The minimum direct gap of Al4AsP3 (Amm2) as a function of the strain along [010] under uniaxial stress

Calculations with r2SCAN in the unnamed plane-wave code are used to find a strain along [010] under uniaxial stress for Al4AsP3 (Amm2). At that setting, the minimum direct gap should equal 1.70 eV within 0.02 eV. The choice of setting is limited. A run can be made at -1.2, 0, +1.2 and +2.4 % only.

The first run, at 0 %, gives 1.79 eV. So far the value is too high. To learn which way to go, we calculate at +1.2 % as well. This gives 1.73 eV. The direction was correct, yet the target was not reached. We continue to +2.4 %. The result is 1.64 eV. Neither +1.2 % nor +2.4 % gives a result within the tolerance, although the target of 1.70 eV lies between them. No other setting lies in between. The closest result is 1.73 eV, from +1.2 %. A straight line between the two points meets the target near +1.6 %.